At which biaxial strain in the (001) plane does the density of NaAgSe (P4/nmm) reach 5.865 g/cm³, within 0.009 g/cm³? Calculations with LDA in GPAW answer this. Only -1.5, -0.75, 0, +0.75 and +1.5 % are possible as settings for the runs.

At 0 %, the first value is 5.770 g/cm³. The current result is too low, and stretching a crystal usually lowers its density. The search therefore continues with -0.75 %, which gives 5.817 g/cm³. A straight line through the last two points crosses the target at about -1.52 %. Of the available settings, -1.5 % is nearest. It gives 5.865 g/cm³. This result is close enough to the target, so no further run is needed.